For a set of 13 crystals of space group P6/mmm that contain selenium, a candidate with a density of 1.17 g/cm³, within 0.20 g/cm³, was sought. The calculations were performed with VASP 6.6.1 and PBE, one candidate at a time. For each candidate, the mean atomic mass is already known and is given in the table below.

\begin{tabular}{lr}
\hline
candidate & mean atomic mass (u) \\
\hline
Ti3Se & 55.64 \\
Sc2Si3Se & 42.19 \\
InSe & 96.90 \\
Mg7Se & 31.14 \\
Se3S2 & 60.21 \\
Mg2ZnSe2S & 50.67 \\
Sb5Se & 114.63 \\
MgCd3Se4 & 84.68 \\
MgCd2Se3 & 81.01 \\
Ta2Se5 & 108.11 \\
Ga2GeSe2 & 74.00 \\
Pt2SeS & 125.30 \\
Hf2Pd2Se2Br2O3 & 85.05 \\
\hline
\end{tabular}

Among crystals of space group P6/mmm that contain selenium, a higher mean atomic mass has been found in earlier results to go mostly with a higher density, and the selection was guided accordingly.

The search was started with Ga2GeSe2, giving 3.88 g/cm³. The result lay above the target. Accordingly, a candidate with a lower mean atomic mass was selected, namely Sc2Si3Se (42.19 u), which gave 3.72 g/cm³. As the value was too high, Mg7Se was taken next because of its lower mean atomic mass of 31.14 u. A value of 1.20 g/cm³ was obtained. This crystal is therefore the one that was sought, and the search was ended.